# Matching a chosen formation energy within a set of crystals that contain niobium

This search goes through 9 crystals that contain niobium looking for a formation energy of -0.7446 eV/atom within 0.0900 eV/atom. The formation energy of each candidate comes from a separate r2SCAN calculation in the unnamed code. We already have the mean atomic mass of all candidates. Here it is:

| candidate | structure | mean atomic mass (u) |
|---|---|---|
| TiNb5Ru7W | Amm2 | 100.3 |
| Nb3Co | Pm-3n | 84.4 |
| NbBiO4 | I4_1/a | 61.0 |
| Ti2Nb2CN3 | P4mm | 41.9 |
| Nb2V2Si4As3P | I4mm | 54.6 |
| Nb2CuSi2 | Immm | 61.1 |
| Nb5WSi4 | P4/mmm | 76.1 |
| NbMo5 | P2/m | 95.4 |
| Zr4NbO10 | Immm | 41.2 |

Among crystals that contain niobium, a higher mean atomic mass has mostly gone with a higher formation energy in earlier results, and the search uses this to choose candidates.

We start with NbBiO4, which gives -2.2798 eV/atom.

We need to go up, so we try Nb3Co, whose mean atomic mass of 84.4 u is higher. The calculation gives -0.0069 eV/atom.

Going by a straight line through the last two points, the target should sit at a mean atomic mass of about 76.8 u. The best match still available is Nb5WSi4, with 76.1 u. Its result is -0.2296 eV/atom.

We need to come down, so we try Nb2CuSi2, whose mean atomic mass of 61.1 u is lower. The calculation gives -0.5541 eV/atom.

The search ends here without a match. Based on the results so far and the rule that guided the search, the wanted crystal should have a mean atomic mass between 61.0 u and 61.1 u, but none of the untried candidates falls in that range. The closest result came from Nb2CuSi2, at -0.5541 eV/atom.